Among 10 crystals of space group C2/m that contain nickel, find one with a Debye temperature of 459 K (tolerance 5 K). Calculations: MEAM in LAMMPS, one candidate per run. Previous calculations provide the mean nearest-neighbour distance for each candidate, listed below.

```
candidate   mean nearest-neighbour distance (Å)
Ni3Cu4                                     2.51
Ni3Pd2                                     2.57
Fe2Co2Ni                                   2.47
Ni5Pd                                      2.50
MnFeCo2Ni4                                 2.51
Fe3CoNi8                                   2.51
Ni5Pd2                                     2.57
Ni4Pt3                                     2.55
MnFe3Ni8                                   2.50
Co3Ni2                                     2.49
```

The choice uses a trend from earlier results for crystals of space group C2/m that contain nickel: where the mean nearest-neighbour distance is larger, the Debye temperature is mostly lower.

First candidate Fe2Co2Ni, result 481 K.

Since the value is too high, the next candidate is Co3Ni2, whose mean nearest-neighbour distance is larger (2.49 Å). Result: 468 K.

Too high. A larger mean nearest-neighbour distance should help, so MnFe3Ni8 (2.50 Å) comes next and yields 458 K.

That is the one, so no further candidates need to be checked.